# Finding the strain along [0001] under uniaxial stress that gives Mg4ZnHgAs4 (P3m1) a chosen volume per atom

For Mg4ZnHgAs4 (P3m1), the volume per atom should reach 19.66 Å³, within 0.03 Å³. The task is to find the strain along [0001] under uniaxial stress at which this happens. Each run is an LDA calculation in VASP 6.6.1. Runs are possible only at the following settings: -4.5, -3, -1.5 and 0 %.

A first run is made at -1.5 %. It gives 19.89 Å³.
So far the result is too high. Since stretching a crystal usually gives it more volume, the next setting should be -3 %. The run with -3 % gives 19.73 Å³.
The last step went the right way but not far enough. The next run is therefore at -4.5 %, further on. It gives 19.60 Å³.
The target of 19.66 Å³ cannot be met with the available settings. It lies between the results of the neighbours -4.5 % and -3 %. Both results are outside the tolerance. The nearest is -4.5 %, at 19.60 Å³. The target would be reached at about -3.8 % on a straight line between them.

The following table gives each run in the order of calculation.

| strain (%) | volume per atom (Å³) |
|---|---|
| -1.5 | 19.89 |
| -3 | 19.73 |
| -4.5 | 19.60 |